To find which of 12 crystals that contain sulfur has a minimum direct gap of 1.19 eV within 0.08 eV, candidates are calculated one at a time with PBE in VASP 6.6.1.

The following values of formation energy come from earlier calculations on the candidates.

| candidate | structure | formation energy (eV/atom) |
|---|---|---|
| Zn2Cd4TeS5 | P3m1 | -0.6150 |
| Hf2SeSF4 | P4/mmm | -2.7525 |
| Cd2HgS3 | P3m1 | -0.4622 |
| Zn5Pb2SeS6 | R3m | -0.6127 |
| KNaH2S2 | Pccm | -0.7207 |
| Pb6S5O | C2/m | -0.5765 |
| InS | Pnnm | -0.5039 |
| MgZn3S4 | Cm | -0.9483 |
| LaInS3 | P3m1 | -1.2184 |
| Al2SeS | Pmn2_1 | -0.7358 |
| Zn2CdSeS2 | Imm2 | -0.7039 |
| YTlSeS | R3m | -1.4508 |

The choice is guided by a trend seen in earlier results for crystals that contain sulfur: those with a higher formation energy mostly show a smaller minimum direct gap. The calculation for YTlSeS, the first candidate, gives 2.23 eV. To bring the value down, a crystal with a higher formation energy is chosen: Zn2Cd4TeS5, at -0.6150 eV/atom. It gives 0.26 eV. Joining the last two results with a straight line points to a formation energy of roughly -1.0096 eV/atom. Of those left, MgZn3S4, at -0.9483 eV/atom, is nearest. It gives 2.26 eV. A straight line through the last two results puts the target at a formation energy of about -0.7700 eV/atom. Among the crystals left, Al2SeS comes nearest, at -0.7358 eV/atom, and gives 1.80 eV. That is too high, so a crystal with a higher formation energy comes next: Zn2CdSeS2, whose formation energy is -0.7039 eV/atom. It gives 1.15 eV. This is the crystal the search was looking for, found after five runs.